We search among 11 crystals of space group Cm for one with a band gap of 4.34 eV within 0.20 eV, computing one candidate at a time with HSE06 in VASP 6.6.1. The crystal structures stem from an earlier relaxation with PBEsol.

Each candidate comes with a known mean atomic mass, as listed here:

| candidate | mean atomic mass (u) |
|---|---|
| Al3AsP2 | 36.30 |
| HfTi3O8 | 37.51 |
| Al3InAs4 | 61.93 |
| AlGa2P3 | 43.23 |
| Si7GeSn4 | 62.01 |
| Mg2HfGeO6 | 39.57 |
| YSc2In3N6 | 50.61 |
| CaZn3O4 | 37.53 |
| AlIn3As2P2 | 72.90 |
| CsK3S6 | 44.26 |
| Mg6BiSb3 | 72.01 |

Among crystals of space group Cm, a higher mean atomic mass has mostly gone together with a smaller band gap in earlier results, and the search makes use of this.

1. The first candidate is Al3InAs4, and its band gap comes out as 2.00 eV.
2. The result lies below the target. We move to a lower mean atomic mass and choose HfTi3O8 (37.51 u), which yields 4.43 eV.

For HfTi3O8 the value is 4.43 eV, close enough to 4.34 eV. The search takes two runs.